Find the uniaxial strain along x for which the band gap of PbO (P4/nmm) equals 1.41 eV, within 0.01 eV. The calculations use PBE+D3(BJ) and run in the unnamed code. Calculations are available only at 0, +0.6, +1.2, +1.8, +2.4 and +3 %.

Start with 0 %. The calculation returns 1.27 eV. Step 2. The value from the first run is too low. That run used an end setting, so all remaining settings lie on one side of it. We take +1.2 % next. The result is 1.33 eV. Draw a straight line through the last two results. It meets the target near +2.80 %. We run at +3 %, the closest setting. The result is 1.41 eV. The result lies within the tolerance. We are done after three runs.